Determination of the biaxial strain in the (001) plane that gives CuBr2 (C2/m) a specified Fermi velocity

To establish the biaxial strain in the (001) plane that gives CuBr2 (C2/m) a Fermi velocity of 3.346 ×10⁵ m/s, within 0.005 ×10⁵ m/s, a series of r2SCAN+D3(BJ) calculations is run in VASP. Calculations are available only at -1.6, -0.8, 0, +0.8 and +1.6 %.

At 0 %, the starting point, the calculation gives 3.373 ×10⁵ m/s. This is above the target. As a single run does not show which direction to take, a second run is made at +0.8 %. It gives 3.346 ×10⁵ m/s. This is within the tolerance of the target, and the search ends here.